For Ga2TeSe (P-6m2), the in-plane stress depends on biaxial strain in the (0001) plane. The aim is a value of -1.052 GPa, within 0.200 GPa. The calculations are done with PBE+D3(BJ) in the unnamed plane-wave code. The settings at which a calculation may be performed are restricted to -2.4, -1.2, +1.2 and +2.4 %.

A first calculation at -2.4 % gives -2.483 GPa.

So far the result was too low. It is known that more stretching needs more tensile stress. That pointed to -1.2 % as the next setting. The run gave -1.177 GPa. The target is -1.052 GPa, and this is within the tolerance. We stop here.